Which of these 9 crystals of four elements has an effective electron mass of 1.40 mₑ, within 0.05 mₑ? We find out by running PBE in VASP on one candidate at a time. We take the crystal structures as relaxed beforehand with PBEsol, and compute everything here on top of them.

The table below collects the band gap of each candidate, as earlier calculations give it.

| candidate | band gap (eV) |
|---|---|
| TaNbV2O10 (P1) | 1.686 |
| LaYTa2O8 (C2) | 3.995 |
| MnCdTeSe (Cm) | 0.504 |
| HfSi2GeO8 (I-4m2) | 1.637 |
| GaInSeS (Pm) | 0.828 |
| Al6Sb3As2P (Pm) | 0.596 |
| PdPtSe2S2 (P2_1/c) | 0.331 |
| BaZrAl2O6 (R32) | 3.113 |
| AlGaCdS4 (I-4) | 2.491 |

If we look at earlier results for crystals of four elements, a larger band gap mostly comes with a larger effective electron mass. We choose the next candidate with that in mind.

We begin with AlGaCdS4 and get 0.24 mₑ. Since we're below the target, we try LaYTa2O8, with its larger band gap of 3.995 eV. It gives 1.39 mₑ. That is the one we want, so we stop the search after two runs.